At what pressure does AlB5As6 (Amm2) reach a lattice parameter a of 6.610 Å, to within 0.020 Å? I run PBE+D3(BJ) calculations in GPAW to answer that. Keep in mind that the setup allows 0, 0.5, 1 and 2 GPa and nothing else.

Starting at 0 GPa, I get a value of 6.985 Å. So far the value comes out too high. I choose 1 GPa next because pressure usually shortens the lattice parameters, and it gives 6.783 Å.

The linear estimate from the last two runs puts the target at about 1.86 GPa. At 2 GPa, the closest setting I can use, the value is 6.621 Å. That result is close enough to 6.610 Å, and the search ends after three runs.